The density of CdHg4Te3Se2 (C2/m) is to be brought to 9.95 g/cm³, with a tolerance of 0.04 g/cm³, by varying the pressure. All values are obtained from PET-MAD-S 1.6 calculations in UPET. The settings at which a calculation may be performed are restricted to 0, 1.5, 3 and 6 GPa.

A first run is made at 0 GPa, and a value of 9.07 g/cm³ is obtained. It is known that pressure raises the density. With the current value too low, the setting is therefore moved to 1.5 GPa, and 9.33 g/cm³ is obtained. Drawing a straight line through the two most recent results places the target at about 5.1 GPa. The calculation is carried out at 6 GPa, the setting closest to this, giving 9.96 g/cm³. The required value, 9.95 g/cm³, is reproduced within the tolerance, and the search is concluded.

All runs described above are listed below in the order in which they were carried out.

| pressure (GPa) | density (g/cm³) |
|---|---|
| 0 | 9.07 |
| 1.5 | 9.33 |
| 6 | 9.96 |